Selecting from crystals of three elements by transverse speed of sound

The task: find which of 8 crystals of three elements reaches a transverse speed of sound of 3.3 km/s, within 0.1 km/s, calculating one candidate at a time with vdW-DF-C09 in SIESTA 5.4.2.

For all candidates the mean atomic mass is known beforehand:

```
candidate     structure  mean atomic mass (u)
Li2SiTe3           Imm2                  70.8
GePb3C2            Imm2                 119.7
HfPtSi     half-Heusler                 133.9
NiRuBi2           P-3m1                 144.4
LiZnN      half-Heusler                  28.8
SrInSn         P6_3/mmc                 107.0
Sr2SiO4          I4/mmm                  38.2
GaBP2              P3m1                  35.6
```

In earlier results for crystals of three elements, mean atomic mass and transverse speed of sound mostly move in opposite directions, a higher mean atomic mass coming with lower values of transverse speed of sound. The next candidate is chosen accordingly. For LiZnN, the first candidate, the transverse speed of sound is 4.9 km/s. The value is too high, so Li2SiTe3 is tried next for its higher mean atomic mass of 70.8 u. It gives 1.6 km/s. The last two results, joined by a straight line, suggest a mean atomic mass of about 49.2 u. Among the rest, Sr2SiO4 (38.2 u) is nearest. It gives 4.1 km/s. No untried candidate has a mean atomic mass between 38.2 u and 70.8 u, the range indicated by the results and the search rule. The search therefore ends without a hit. Of the crystals tried, Sr2SiO4 came closest, at 4.1 km/s.